The task is to find the biaxial strain in the (110) plane at which PbSe (rock salt) has a density of 9.06 g/cm³, within 0.03 g/cm³. Calculations with LDA, run in CP2K 2026.2, provide the answer. The available runs cover -2.4, -1.2, 0, +1.2 and +2.4 % and nothing in between.

We start at 0 % and obtain 8.79 g/cm³.

So far the result is too low, and stretching a crystal usually lowers its density. That points the search toward -2.4 %, where the value becomes 9.06 g/cm³. The value meets the target of 9.06 g/cm³ within the tolerance. The search is complete after two runs.